We look for a maximum zone-centre phonon frequency without LO shift of 719.4 cm⁻¹, within 20.0 cm⁻¹, among 12 crystals that contain cerium. Each candidate is calculated in turn with PBEsol in VASP. The table below gives the known mean atomic mass of each candidate.

```
candidate  structure  mean atomic mass (u)
SrCeAlO4        I4mm                 45.53
CeS        rock salt                 86.09
CeO2        I4_1/amd                 57.37
CeIrAs      P6_3/mmc                135.75
CeTe       rock salt                133.86
CeP        rock salt                 85.55
CeCu2Si2      I4/mmm                 64.68
CeN        rock salt                 77.06
CeO        rock salt                 78.06
CaCeSbO       P4/nmm                 79.49
Ce2SnO6        P-3m1                 54.99
CeO2          rutile                 57.37
```

The choice is guided by a trend seen earlier for crystals that contain cerium. Those with a higher mean atomic mass mostly show a lower maximum zone-centre phonon frequency without LO shift.

For CeO, the first candidate, the result is 376.7 cm⁻¹.

That is below the target, so the next candidate has a lower mean atomic mass: SrCeAlO4, at 45.53 u. It gives 714.0 cm⁻¹.

That matches the target 719.4 cm⁻¹ within the tolerance, and the search ends after two runs.